Question: at which biaxial strain in the (001) plane does the in-plane stress of SrSc2HfO6 (Imm2) reach -3.3 GPa, within 0.3 GPa? The answer is obtained from MACE-MPA-0+D3(BJ) calculations in MACE. Calculations are available only at -1.5, -0.75, +0.75 and +1.5 %.

Starting at +1.5 %, the value obtained is 3.0 GPa. The result is too high. The next setting, -0.75 %, was taken on the side indicated by the fact that more stretching needs more tensile stress. It gave -1.6 GPa.

By a linear estimate from the two latest runs, the target lies at about -1.58 %. The run is made at -1.5 %, the nearest possible setting, and gives -3.3 GPa. This meets the target within the tolerance. No further runs were made.